Among 12 crystals of the CsCl type, we look for a lattice parameter a of 2.93 Å within 0.05 Å, computing each candidate with LDA in VASP. For each candidate we already know the mean atomic mass, given below:

```
candidate  mean atomic mass (u)
CsBr                     106.41
GaCo                      64.33
TiFe                      51.86
WBi                      196.41
RbBr                      82.69
AlCo                      42.96
AsTe                     101.26
NbSi                      60.50
CuF                       41.27
KBr                       59.50
PbS                      119.63
TiNi                      53.28
```

Earlier results indicate that, among crystals of the CsCl type, the lattice parameter a is mostly larger when the mean atomic mass is higher. We let this guide the search.

1. For CsBr, the first candidate, we obtain a lattice parameter a of 4.15 Å.
2. To lower the result, we pick AlCo, whose mean atomic mass is lower at 42.96 u. The calculation gives 2.80 Å.
3. From a linear estimate through the last two points, the target lies at a mean atomic mass of about 49.07 u. TiFe, at 51.86 u, comes closest and returns 2.89 Å.

With its value inside the tolerance around the target of 2.93 Å, this crystal completes the search after three runs.